We search for the biaxial strain in the (0001) plane that brings the volume per atom of AuSn (NiAs type) to 23.63 Å³ within 0.06 Å³, using r2SCAN in VASP. Runs are available at -2, -1, 0, +1 and +2 % and at no other setting.

We start at 0 % and obtain 23.00 Å³. The value so far is too low. Since stretching a crystal usually gives it more volume, the search moves to +1 %, which gives 23.32 Å³. A straight line through the two latest points meets the target near +2.0 %. At +2 %, the closest available setting, we obtain 23.65 Å³. The result lies within the tolerance, which ends the search after three runs.